## A search among films that contain magnesium for a wanted electron affinity

We seek, among 14 films that contain magnesium, a crystal with an electron affinity of 3.451 eV. A deviation of 0.100 eV is accepted. Each candidate is calculated separately with LDA, using SIESTA 5.4.2. The geometries were not relaxed with the same method. They had been relaxed with PBE in advance.

The table below gives the band gap of each candidate, taken from earlier calculations.

```
candidate	crystal structure	film	band gap (eV)
MgCdTe2(11-20)	P3m1	7.0 Å	2.17
MgCO3(110)	Pnma	9.4 Å	3.57
MgSiN2(010)	Pna2_1	9.7 Å	2.94
Mg3PN(100)	Pnma	8.9 Å	1.07
Mg3Se2S(11-20)	P3m1	6.2 Å	2.59
Mg3ZnO4(100)	I4/mmm	4.3 Å	2.50
MgHf2IN3(110)	P4/mmm	6.7 Å	0.24
SrMgF4(010)	Cmc2_1	7.4 Å	6.25
MgAl2N2(11-20)	R-3m	9.1 Å	0.82
Mg7Zn2O9(110)	–	14 Å, Zn at the surface	1.19
MgGaInO4(11-20)	R3m	5.1 Å	1.38
MgCd3HgTe5(100)	Imm2	9.4 Å	1.30
MgZnO2(11-20)	R-3m	6.1 Å	1.06
MgCd2Te3(11-20)	P3m1	4.7 Å	2.33
```

The choice is guided by a trend. For films that contain magnesium, those with a larger band gap mostly show a smaller electron affinity.

1. First, Mg7Zn2O9(110) is calculated. Its electron affinity is 4.290 eV.
2. This is too high. The next candidate should have a larger band gap. We take Mg3ZnO4(100), with a band gap of 2.50 eV. It gives 2.680 eV.
3. A linear estimate from the last two results points to a band gap near 1.87 eV. The closest candidate left is MgCdTe2(11-20), with 2.17 eV. Its value is 3.579 eV.
4. The value is too high. A larger band gap is called for, so MgCd2Te3(11-20) comes next (2.33 eV). The result is 3.480 eV.

This crystal meets the requirement, and the search ends.